# Finding the biaxial strain in the (001) plane that gives Sr2TiSnO6 (I4/m) a chosen volume per atom

Using MACE-MPA-0 in MACE, I searched for the biaxial strain in the (001) plane at which Sr2TiSnO6 (I4/m) has a volume per atom of 12.546 Å³, with a tolerance of 0.040 Å³. Because the available runs cover just -2.4, -1.2, 0, +1.2 and +2.4 %, the question can only be answered to the resolution of these settings.

Starting at 0 % gives a value of 12.920 Å³. It is known that stretching a crystal usually gives it more volume. As the result up to this point was too high, this pointed towards −1.2 %, which gave 12.722 Å³.

A straight line through the last two runs reaches the target at about −2.3 %. The nearest available setting is −2.4 %, which gives 12.532 Å³. This is within the tolerance, so the search ended here.